The target was a minimum direct gap of 0.989 eV, within 0.040 eV, among 12 crystals of space group P-6m2 that contain sulfur. Each candidate was calculated separately with HSE06@PBE in GPAW. The geometries used here came from an earlier relaxation with rev-vdW-DF2.

The candidates and their known values of mean atomic mass were as follows.

<table>
<tr><th>candidate</th><th>mean atomic mass (u)</th></tr>
<tr><td>CdSnS2</td><td>73.8</td></tr>
<tr><td>ZnGeSeS</td><td>62.3</td></tr>
<tr><td>WMoS4</td><td>68.0</td></tr>
<tr><td>MgCdS2</td><td>50.2</td></tr>
<tr><td>ZnPbS2</td><td>84.2</td></tr>
<tr><td>CdZnS2</td><td>60.5</td></tr>
<tr><td>CdHgS2</td><td>94.3</td></tr>
<tr><td>In2SeS</td><td>85.2</td></tr>
<tr><td>MoSeS</td><td>69.0</td></tr>
<tr><td>ZnSnSeS</td><td>73.8</td></tr>
<tr><td>Al2SeS</td><td>41.2</td></tr>
<tr><td>W3MoS8</td><td>75.3</td></tr>
</table>

Among crystals of space group P-6m2 that contain sulfur, a higher mean atomic mass had mostly gone with a smaller minimum direct gap in earlier results, and the candidates were chosen accordingly. The search started with CdSnS2, for which the result was 1.217 eV. The result exceeded the target, and W3MoS8, whose mean atomic mass was 75.3 u, was chosen for its higher mean atomic mass. It gave 2.031 eV. Contrary to the rule of thumb, W3MoS8 gave a result further from the target. The mean atomic mass evidently did not decide everything, and the search continued. A result that high called for a higher mean atomic mass. The next candidate, CdHgS2, with a mean atomic mass of 94.3 u, gave 0.989 eV. This was the crystal that had been looked for, and the search ended.